At which biaxial strain in its plane does the mean nearest-neighbour distance of TiSnSeS3 (single layer) come to 2.463 Å, within 0.001 Å? Calculations with LDA, run in VASP, are used to settle this. No runs can be made between the listed settings, which are 0, +1, +2 and +3 %.

Starting at 0 %, the workflow obtains 2.457 Å. The latest result is too low. The next setting is taken from the side indicated by the fact that stretching a crystal usually moves its atoms apart, so the search proceeds to +1 %, where the value is 2.463 Å. With this, the target of 2.463 Å is met within the tolerance, and no further runs are needed.